Search over share of Si replaced by Hf for a target lattice parameter b in Si2GeN4 (Pm)

The aim is to determine the share of Si replaced by Hf for which Si2GeN4 (Pm) attains a lattice parameter b of 3.349 Å, within a tolerance of 0.020 Å. The calculations are carried out in UPET with PET-OMAD-S. Calculations are available only at the following settings: 0, 25, 50, 75 and 100 %.

Starting at 0 %, the value obtained is 2.970 Å. At the extreme setting used first, the value was too low. This leaves only the settings on one side to be tried. The run at 25 % gives 3.050 Å. The direction of the last step was correct, but its size was too small. Continuing in the same direction, the run at 50 % gives 3.116 Å. Since the value approached the target without reaching it, the next setting, 75 %, lies further in the same direction. The result is 3.214 Å. The last step moved the value in the right direction but not far enough, so the next run is made further on, at 100 %. It gives 3.355 Å. This lies within the tolerance around the target of 3.349 Å, and the search ends after five runs.